Identifying a crystal with the target band gap among crystals that contain magnesium

To find a band gap of 5.4 eV within 0.2 eV among 8 crystals that contain magnesium, candidates are calculated one at a time with rSCAN in VASP. Previously calculated volumes per atom of the candidates are given in the table below.

| candidate | volume per atom (Å³) |
|---|---|
| MgCd4Se5 (I-4m2) | 28.3 |
| Mg2GaTl (F-43m) | 22.6 |
| Mg2InTl (F-43m) | 24.9 |
| Mg2C3 (Pnnm) | 12.4 |
| Mg2Zn2SeS3 (Amm2) | 21.8 |
| Mg2AlTl (F-43m) | 22.4 |
| MgO (P6_3/mmc) | 10.9 |
| MgZnAl4O8 (F-43m) | 9.4 |

For crystals that contain magnesium, earlier results indicate that the band gap is mostly smaller where the volume per atom is larger. This guides the choice.

The first candidate, MgCd4Se5, gives 1.3 eV. Since the result is too low, we turn to a smaller volume per atom and take Mg2C3 (12.4 Å³). It gives 2.0 eV. The value falls short of the target, so MgZnAl4O8, with a smaller volume per atom of 9.4 Å³, comes next and gives 5.3 eV. This is the crystal sought, and the search ends.